Locating a crystal with a specified ionisation energy among films with (0001) faces

The question was which of 11 films with (0001) faces had an ionisation energy of 4.7 eV, within 0.2 eV. The ionisation energy was calculated for one candidate at a time with PBE in GPAW 26.7.0.

Before the search, the band gap of every candidate was available from earlier work, and these values were tabulated as follows.

```
candidate,crystal structure,film,band gap (eV)
Si(0001),P6_3/mmc,"9.5 Å, H-capped",0.9
MgO(0001),P6_3/mmc,12.7 Å,3.3
K3P(0001),P6_3/mmc,5.1 Å,0.3
Si2SeO3(0001),–,"7 Å, Se at the surface",2.4
MgCdSn2O6(0001),–,"10 Å, Cd at the surface",2.0
SnO2(0001),P3_221,12.8 Å,1.5
Na3P(0001),P6_3/mmc,13.3 Å,0.5
K2O(0001),P-3,9.1 Å,0.3
Si5Se2O8(0001),–,"9 Å, Se at the surface",2.4
In2Se3(0001),R-3c,12.6 Å,0.3
AlP(0001),R-3m,6.6 Å,2.2
```

Previous results for films with (0001) faces indicated that the band gap and the ionisation energy mostly rose together, with a larger band gap usually meaning a higher ionisation energy. This informed the selection. The first candidate was Na3P(0001), whose ionisation energy came out as 2.7 eV. The value fell short of the target, and SnO2(0001), whose band gap of 1.5 eV was larger, was calculated next. It gave 7.2 eV. From the last two results, a straight line suggested a band gap of about 0.9 eV. Among those left, Si(0001) was nearest at 0.9 eV, and its result was 4.6 eV. It was thus the crystal the search had aimed at, and no further candidates were examined.